At which share of Si replaced by In does the lattice parameter c of PdPtIr2Si4 (Pm) reach 6.11 Å, within 0.02 Å? This is answered with PBEsol calculations in VASP 6.6.1. Only the following settings can be run: 0, 6.25, 12.5 and 25 %.

Starting at 25 %, the value comes out as 6.41 Å. Next run: 12.5 %, which gives 6.19 Å. It was chosen because the first run used a setting at one end of the range and gave too high a value, so all remaining candidates lie on one side. A linear estimate through the two latest runs points to about 8.0 %. Taking the nearest setting, 6.25 %, we obtain 6.12 Å. The result falls within the tolerance. No further runs are needed.